The task is to determine the pressure that brings the lattice parameter a of ZrSe2 (CdI2 type) to 3.7706 Å, allowing a deviation of 0.0020 Å. Each run is an r2SCAN+rVV10 calculation in VASP 6.6.1. Consider only 0, 0.5, 1 and 2 GPa, since runs at any other setting are not possible here.

A first calculation at 0 GPa gives 3.7917 Å.

With the value too high, the next setting is chosen on the side indicated by the fact that pressure usually shortens the lattice parameters. This is 1 GPa, and the result is 3.7719 Å.

Result: 1 GPa, with 3.7719 Å, which is within tolerance of the target 3.7706 Å.